### Searching crystals of space group R-3m for a crystal with a wanted Young's modulus

This search covers 10 crystals of space group R-3m and targets a Young's modulus of 252.25 GPa within 20.00 GPa. The Young's modulus is calculated for each candidate in turn, with PBEsol in VASP 6.6.1.

Earlier calculations provide the following volumes per atom for the candidates.

```
candidate  volume per atom (Å³)
Mg6SbAs3                  24.59
NaNbN2                    11.77
Mg3Zn2O5                   9.50
LuTlSe2                   26.83
TlAgO2                    16.14
Lu2ZrB6                   10.60
NaLaS2                    24.76
HfTaC2                    11.52
Nb2MoB6                    8.95
Sc2AsSe                   19.86
```

Among crystals of space group R-3m, a larger volume per atom has mostly gone with a lower Young's modulus in earlier results. We use this to pick candidates.

The first result, for Mg6SbAs3, is 72.93 GPa.

Since the value falls short, we try Sc2AsSe, whose volume per atom is smaller at 19.86 Å³. It gives 140.28 GPa.

A straight line through the last two results puts the target at a volume per atom of about 12.00 Å³. The closest remaining candidate is NaNbN2 (11.77 Å³), which gives 241.24 GPa.

The search ends here, since this crystal is the one that matches 252.25 GPa.